This section searches 11 crystals that contain tin for a minimum optical phonon frequency of 40.54 cm⁻¹ within 2.00 cm⁻¹, calculating one candidate at a time with GFN1-xTB in tblite. For all candidates the mean atomic mass is available in advance. It is listed below.

```
candidate	structure	mean atomic mass (u)
Si2GeSn5	Cm	90
SiGe4Sn	P3m1	73
Si6SnPb	P-42m	62
Si6GeSn3	R3m	60
Si14GeSn	P-4m2	37
Si3Ge4Sn	Amm2	62
Si2Sn3	R3m	82
Si3GeSnC3	Pmm2	39
Ge7Sn3	Imm2	86
Ge4Sn5Pb	R3m	109
Ge5Sn3	P3m1	90
```

For crystals that contain tin, previous calculations indicate that the minimum optical phonon frequency is mostly lower where the mean atomic mass is higher. The candidates are selected on this basis. For Si2GeSn5, the first candidate, the calculation gives 17.99 cm⁻¹. The value lies below the target. Choosing a lower mean atomic mass, the next candidate is Si6SnPb at 62 u, giving 39.85 cm⁻¹. This crystal is therefore the one sought, and the search ends.